## Target lattice parameter a of SiGeSn2Se8 (single layer): determination of the share of Se replaced by S

At which share of Se replaced by S does the lattice parameter a of SiGeSn2Se8 (single layer) reach 7.16 Å, within 0.02 Å? Calculations with PBE in GPAW answer this. Calculations are available only at 0, 25, 50, 75 and 100 %.

At 100 %, the first result is 7.07 Å.

The first run sat at one end of the settings and fell short of the target. Only one side is left to search, so 75 % comes next, with 7.17 Å. The result is within the tolerance, so the search stops here, after two runs.